The aim is to find, among 11 crystals of space group P2_1/m, one with a mean nearest-neighbour distance of 2.60 Å within 0.03 Å. Candidates are calculated one by one using PBE in SIESTA.

Below, the candidates are listed together with their mean atomic mass, which is known beforehand.

```
candidate   mean atomic mass (u)
Ta2Se3                       120
NbMoS3                        57
TiTaNb2Re4                   145
ZrHf2C3                       81
Ni4Si3Ge                      49
LaYO3                         55
TaNbSe3                      102
Si2GeN4                       26
NiMoSiGe                      64
ZrTiSi2                       49
TaNbO5                        51
```

The search draws on a trend seen in earlier results for crystals of space group P2_1/m, where a higher mean atomic mass mostly comes with a larger mean nearest-neighbour distance.

The calculation for NbMoS3, the first candidate, yields a mean nearest-neighbour distance of 2.44 Å.

As the value falls short of the target, a crystal with a higher mean atomic mass is chosen next. This is NiMoSiGe, at 64 u, and the result is 2.36 Å.

Unexpectedly, NiMoSiGe moves the result away from the target, indicating that more than the mean atomic mass is at work. Further candidates are therefore calculated. Since the value is too low, TaNbSe3 is tried next because of its higher mean atomic mass of 102 u. Its result is 2.61 Å.

The value is close enough to 2.60 Å, so this is the crystal required.